# Finding the strain along [111] under uniaxial stress that gives MgO (rock salt) the wanted uniaxial stress

The aim is to locate the strain along [111] under uniaxial stress for which MgO (rock salt) has a uniaxial stress of 7.6 GPa, accurate to 0.8 GPa, and LAMMPS calculations at the rigid-ion Morse level serve this purpose. Calculations are available only at -3, -1.5, +1.5 and +3 %, so the answer has to be drawn from these settings.

At -1.5 %, the initial calculation yields -3.9 GPa. The result so far was too low, and since more stretching needs more tensile stress, the next run used +1.5 %, which gave 4.0 GPa. On a linear estimate the target lies at about +2.9 %, and at +3 %, the nearest setting available, one obtains 8.0 GPa. The result is therefore close enough to the target, and the search concluded after three runs.